The aim here is to find the biaxial strain in its plane that gives GeSb2Te4 (single layer) a band gap of 0.30 eV within 0.01 eV. All calculations were done with PBEsol in Quantum ESPRESSO. Only -0.75, 0, +0.75 and +1.5 % can be used as settings.

A first run at 0 % results in 0.37 eV. The value is too high. Since one run alone does not indicate the direction, I tried +0.75 % next and obtained 0.30 eV. This falls within the tolerance, which ends the search after two runs.